Which of 9 crystals that contain magnesium has a band gap of 6.2 eV, to within 0.2 eV? I answer it with HSE06 in VASP 6.6.1, one candidate after another. The geometries are those relaxed with PBE, a separate step with another method. I start from the known mean atomic mass of the candidates, listed here.

| candidate | mean atomic mass (u) |
|---|---|
| Mg2Zn3S5 (R3m) | 40.51 |
| Mg3SbAs (C2/m) | 53.92 |
| MgPbO2 (P4/nmm) | 65.88 |
| MgZnSe2 (P4/mmm) | 61.91 |
| CsMgCl3 (P6_3/mmc) | 52.71 |
| Sr2MgB2O6 (C2/m) | 28.83 |
| MgHg2Te2Se (I-4m2) | 126.61 |
| Mg6ZnCd3O10 (Pm) | 35.42 |
| MgZn3Se4 (P3m1) | 67.04 |

Among crystals that contain magnesium, a higher mean atomic mass mostly goes with a smaller band gap, according to earlier results. That guides which candidate I try.

First comes Mg6ZnCd3O10. Its band gap is 3.3 eV. Too low, so I move to a lower mean atomic mass. Sr2MgB2O6 has 28.83 u and comes out at 6.3 eV. This lies within the tolerance, so the search ends with this crystal after two runs.